# GaP (zinc blende): setting the minimum direct gap by strain along [001] under uniaxial stress

Target: a minimum direct gap of 1.637 eV ± 0.010 eV for GaP (zinc blende), by adjusting the strain along [001] under uniaxial stress. Calculations: PBEsol, VASP. Runs are restricted to 0, +1.5, +3 and +4.5 %, and no other settings can be requested.

We start at +1.5 % and obtain 1.731 eV. That is too high, and one run does not show which way to go, so a second run is made at +3 %. It gives 1.633 eV. This is within the tolerance, so the search ends.